## Searching crystals of three elements for a target minimum direct gap

Among 13 crystals of three elements, we looked for a minimum direct gap of 1.12 eV, within 0.10 eV. The minimum direct gap was computed with HSE06+D3(BJ) in VASP for one candidate at a time. We took the structures from earlier relaxations with PBEsol. The known mean atomic mass of every candidate is listed below.

```json
[
  {"candidate": "Zn2SeS", "structure": "P3m1", "mean atomic mass (u)": 60.45},
  {"candidate": "AgAu2N", "structure": "P4/mmm", "mean atomic mass (u)": 128.95},
  {"candidate": "Cs3Rb5O4", "structure": "Cm", "mean atomic mass (u)": 74.17},
  {"candidate": "RbNaS", "structure": "P4/nmm", "mean atomic mass (u)": 46.84},
  {"candidate": "AlB2N3", "structure": "P3m1", "mean atomic mass (u)": 15.10},
  {"candidate": "SrCaH4", "structure": "Pmc2_1", "mean atomic mass (u)": 21.96},
  {"candidate": "LiCuO", "structure": "I4/mmm", "mean atomic mass (u)": 28.83},
  {"candidate": "GaInO3", "structure": "R-3", "mean atomic mass (u)": 46.51},
  {"candidate": "LaCO", "structure": "C2/m", "mean atomic mass (u)": 55.64},
  {"candidate": "CdAs2O6", "structure": "P-31m", "mean atomic mass (u)": 39.81},
  {"candidate": "K3BiO3", "structure": "P2_13", "mean atomic mass (u)": 53.47},
  {"candidate": "Bi2SeO2", "structure": "I4/mmm", "mean atomic mass (u)": 105.79},
  {"candidate": "GaIn3P4", "structure": "P3m1", "mean atomic mass (u)": 67.26}
]
```

We guided the choice by a trend seen in earlier results for crystals of three elements. Those with a higher mean atomic mass mostly show a smaller minimum direct gap.

Zn2SeS was calculated first. It gives 2.74 eV. The value is too high. The next candidate, Bi2SeO2, has a higher mean atomic mass of 105.79 u and gives 2.24 eV. The result exceeds the target. AgAu2N, with its higher mean atomic mass of 128.95 u, gives 1.10 eV. This crystal meets the target of 1.12 eV, and the search ends.